Finding the share of N replaced by P at which the volume per atom of AlN (wurtzite) is 16.4 Å³, within 0.5 Å³, took several PBEsol calculations in SIESTA, which I describe below. The settings open to us are 0, 16.7, 66.7, 83.3 and 100 %, and no other values can be run.

My starting point was 16.7 %, and the result there was 11.8 Å³. Since the result was too low and one point alone gives no direction, I added a run at 83.3 %, which came out at 18.5 Å³. On a straight line through the previous two points the target falls at about 62 %. Taking the nearest setting, 66.7 %, gave 16.5 Å³. Since this lies within the tolerance, the search was complete after three runs.

Here are all the runs I just described, in the order I made them:

```
share replaced (%)  volume per atom (Å³)
16.7                                11.8
83.3                                18.5
66.7                                16.5
```